The task is to find the biaxial strain in the (001) plane that gives GaIn3P4 (P-4m2) a minimum direct gap of 0.50 eV. The result may differ from the target by 0.01 eV. Each run uses PBE in VASP. Runs can be carried out at -1.6, -0.8, 0, +0.8 and +1.6 % and at no other settings.

The first setting tried is +1.6 %. The calculation gives 0.47 eV. The first run was made at a setting at one end of the range, and its value was too low, so only settings on one side remain. The next run therefore uses 0 %, which gives 0.57 eV. By a linear estimate, the target lies at about +1.12 %. We take the nearest available setting, +0.8 %. The result is 0.54 eV. No available setting meets the target. The results for +0.8 % and +1.6 % lie on either side of 0.50 eV. Both miss the tolerance. The closest is +1.6 %, which gives 0.47 eV. Straight-line interpolation puts the target at about +1.26 %.